Goal: a minimum direct gap of 1.32 eV for Ti2SnPbO6 (P4/mmm), within 0.01 eV, set by pressure. All runs are PBE calculations in VASP. The available settings are limited to 0, 3, 6 and 12 GPa. No other values can be run.

A first calculation at 3 GPa yields 1.28 eV. This is too low, and one run does not show which direction raises it. A second run at 0 GPa gives 1.31 eV. This is close enough to 1.32 eV. The search is complete.